This entry searches 9 films that contain cobalt for a maximum atomic spin moment of 2.01 μB. A deviation of 0.07 μB is accepted. Each candidate is calculated in turn with vdW-DF2 in SIESTA. The structures used here come from an earlier relaxation with PBEsol.

Each candidate has a density of states near the Fermi level from earlier calculations. These values are collected in the table.

| candidate | crystal structure | film | DOS within 0.2 eV of the Fermi level (states/eV per atom) |
|---|---|---|---|
| Co4Ni(100) | C2/m | 7.1 Å | 1.10 |
| Co3Ni2Ru(11-20) | P3m1 | 7.6 Å | 1.39 |
| Co2Ni(0001) | CdI2 type | 6.0 Å | 1.35 |
| Co2Ni3(0001) | – | 10 Å, Co at the surface | 1.36 |
| Mn2CoPd(110) | P4/mmm | 6.2 Å | 0.87 |
| Fe2CoNi(110) | Pmmm | 8.1 Å | 1.05 |
| CoRh(10-10) | NiAs type | 9.0 Å | 1.43 |
| CoNiPd(11-20) | P3m1 | 5.2 Å | 1.16 |
| MnCo2Si(110) | Heusler | 7.9 Å | 0.67 |

Earlier results for films that contain cobalt show a trend. Those with a higher density of states near the Fermi level mostly have a smaller maximum atomic spin moment. This guides the choice of candidate.

For Co2Ni(0001), the first candidate, the maximum atomic spin moment is 1.67 μB. This is below the target. The next candidate should have a lower density of states near the Fermi level. The choice is CoNiPd(11-20) (1.16 states/eV per atom), which gives 2.00 μB. This crystal is the one that was looked for.